Screening crystals of space group I-42d for a target minimum direct gap

The target was a minimum direct gap of 5.628 eV, within 0.040 eV, and the candidates were 8 crystals of space group I-42d. I calculated them one at a time with PBE0@PBE in GPAW. The structures were not relaxed in these runs, as that had already been done with PBE. Here is the mean atomic mass for each candidate, which was known beforehand.

```
candidate  mean atomic mass (u)
SnS2                       60.9
SiSe2                      62.0
Hf2SiN4                    63.0
MgSiN2                     20.1
SnSe2                      92.2
GeSe2                      76.9
AuBS2                      68.0
HfSe2                     112.1
```

Earlier results for crystals of space group I-42d showed that those with a higher mean atomic mass mostly had a smaller minimum direct gap, so I used that to guide the choice.

1. The search began with HfSe2, for which I got 3.963 eV.
2. Since the value was too low, I went for SnS2, with a lower mean atomic mass of 60.9 u. It came out at 3.541 eV.
3. The step to SnS2 led away from the target, against expectation, so the mean atomic mass did not tell the whole story. The search continued. Since the value was too low, I went for MgSiN2, with a lower mean atomic mass of 20.1 u. It came out at 5.613 eV.

Since that was close enough to 5.628 eV, this crystal was the one sought.